# Which of the crystals that contain arsenic reaches a target band gap

Using PW91 in VASP 6.6.1, we calculate the band gap of 13 crystals that contain arsenic one after another until one reaches 0.29 eV within 0.05 eV. A relaxation with PBEsol provides the crystal structures used here.

Each candidate's mean atomic mass, known in advance, appears in the table below.

| candidate | structure | mean atomic mass (u) |
|---|---|---|
| FeCoAs2 | Pmn2_1 | 66.2 |
| Al2GaInSbAs5 | Cm | 73.5 |
| Cs2AuAsI6 | Fm-3m | 129.9 |
| GaAlAs2 | Cm | 61.6 |
| CdAs | Pbca | 93.7 |
| Al3Ga2InAs6 | Cm | 65.4 |
| Al6SbAs3P2 | P31m | 47.5 |
| CaMg2BiAs | P3m1 | 74.5 |
| CaPb2BiAs | P3m1 | 147.7 |
| Ga5Sb2As2P | R3m | 77.3 |
| CaCoAgAs2 | I-4m2 | 71.3 |
| ScAlAsN | P3m1 | 40.2 |
| AlInAs2 | P4/mmm | 72.9 |

In earlier results for crystals that contain arsenic, the band gap is mostly smaller where the mean atomic mass is higher. This guides which candidate we examine next.

1. We start with CdAs, whose band gap comes out at 0.18 eV.
2. The value falls short of the target, and we choose Ga5Sb2As2P, whose mean atomic mass is lower at 77.3 u. It gives 0.00 eV.
3. Here Ga5Sb2As2P breaks the expected trend, ending further from the target, and mean atomic mass therefore cannot decide alone. The search continues. Since the result is too low, the next candidate has a lower mean atomic mass. For GaAlAs2 (61.6 u), we obtain 1.13 eV.
4. A linear estimate from the last two points suggests a mean atomic mass near 73.3 u. The closest remaining candidate is Al2GaInSbAs5, at 73.5 u, giving 0.31 eV.

The result identifies this crystal as the one sought.